This report tracks a search for the biaxial strain in the (001) plane that brings the volume per atom of GaInAsP (P-4m2) to 23.67 Å³ within 0.03 Å³, using LDA in CP2K. At present, runs can be done only at -0.75, 0, +0.75 and +1.5 %.

At 0 %, the first run gives 23.48 Å³. It is known that stretching a crystal usually gives it more volume. With the value too low, the next setting is +0.75 %, and it gives 23.66 Å³. That lies within tolerance of the target of 23.67 Å³. The search ends after two runs.